### The strain along [010] under uniaxial stress at which TaAsO (P2_1/c) reaches a target volume per atom

At which strain along [010] under uniaxial stress does the volume per atom of TaAsO (P2_1/c) come to 15.507 Å³, within 0.004 Å³? I answered this with calculations using r2SCAN in VASP. Only -0.5, 0, +0.5 and +1 % can be used as settings.

A first run at +0.5 % results in 15.537 Å³. The value so far is too high. Since stretching a crystal usually gives it more volume, I moved to 0 %, which gave 15.507 Å³. This falls within the tolerance, which ends the search after two runs.